Calculations with PET-MAD-S 1.6 in UPET are used to find a biaxial strain in the (0001) plane for SrZrPt2Bi2 (R3m). At that setting, the volume per atom should equal 26.104 Å³ within 0.030 Å³. Runs are possible at 0, +0.75, +1.5 and +2.25 %, and at no other setting.

At +2.25 %, the starting point, the value is 26.626 Å³.

The current value is too high. We recall that stretching a crystal usually gives it more volume. This points to +1.5 % as the next setting, and the calculation gives 26.457 Å³.

A linear estimate from the last two results points to about -0.07 %. We take the closest setting, 0 %, and obtain 26.121 Å³.

The result is close enough to 26.104 Å³. The search is complete after three runs.